Suppose we need a longitudinal speed of sound of 6.120 km/s, within 0.100 km/s, and have 11 crystals that contain niobium to choose from. Using MACE-MPA-0 in MACE 0.3.16, we calculate the longitudinal speed of sound of one candidate after another.

The table below lists the volume per atom of every candidate, taken from earlier calculations.

```json
[
  {"candidate": "KLi2Ta2Nb2AgO12 (R3)", "volume per atom (Å³)": 12.502},
  {"candidate": "TaNbMo2 (P2/m)", "volume per atom (Å³)": 16.806},
  {"candidate": "Zr3NbWMoN6 (Cm)", "volume per atom (Å³)": 11.556},
  {"candidate": "NbRuO4 (Cmmm)", "volume per atom (Å³)": 11.666},
  {"candidate": "Sr2NbSnO6 (P4/m)", "volume per atom (Å³)": 13.764},
  {"candidate": "Ba2NbAlO6 (P4/mmm)", "volume per atom (Å³)": 13.418},
  {"candidate": "Ti2NbN3 (Cmmm)", "volume per atom (Å³)": 10.018},
  {"candidate": "TiNbMo2N4 (P3m1)", "volume per atom (Å³)": 10.143},
  {"candidate": "MgNb2S4 (Pnnm)", "volume per atom (Å³)": 18.043},
  {"candidate": "TaNb5N6 (P3m1)", "volume per atom (Å³)": 12.899},
  {"candidate": "ZrNbWN3 (I4mm)", "volume per atom (Å³)": 11.435}
]
```

Earlier results show a rule for crystals that contain niobium: if the volume per atom is larger, the longitudinal speed of sound is mostly lower. The choice follows this rule.

Candidate one is TiNbMo2N4, and its longitudinal speed of sound is 8.777 km/s. To come down, we choose TaNbMo2, whose volume per atom is larger, at 16.806 Å³. Its result is 5.570 km/s. This lies below the target. A crystal with a smaller volume per atom comes next, namely Sr2NbSnO6 (13.764 Å³), and the result is 6.122 km/s. That is close enough to the target of 6.120 km/s, so this crystal is the answer.